Suppose we need the density of ZrN (rock salt) to be 6.659 g/cm³, within 0.030 g/cm³. Calculations with r2SCAN in the unnamed plane-wave code tell us which share of N replaced by C achieves this. Calculations are available only at the following settings: 0, 25, 50, 75 and 100 %.

The first run, at 100 %, gives 6.557 g/cm³.

The opening run was placed at the edge of the range of settings. Its result fell short of the target, which leaves only the settings on one side to explore. Moving to 50 % gives 6.894 g/cm³.

Following a straight line through the previous two results leads to about 85 %, so the next run is at 75 %. It gives 6.723 g/cm³.

Between 75 % and 100 % the result passes through 6.659 g/cm³, but no available setting lies close enough to it. The best we can offer is 75 %, which gives 6.723 g/cm³. If the results change linearly between the two settings, the target would be met at about 85 %.